At which pressure does the mean nearest-neighbour distance of ScInO3 (C2/m) come to 2.0159 Å? The answer is found by calculations with PBEsol in VASP 6.6.1. A deviation of up to 0.0020 Å is accepted. Only the settings 0, 2.5, 5 and 10 GPa are available for runs.

The search starts at 0 GPa. The result is 2.0503 Å. The value so far is too high. Since pressure usually brings the atoms closer together, the next setting is taken from the side this points to. That setting is 5 GPa. It gives 2.0327 Å.

The linear estimate through the two latest points is 9.8 GPa. Rounded to an available setting, this is 10 GPa. The calculation there gives 2.0160 Å. This value lies within the tolerance. The search is complete after three runs.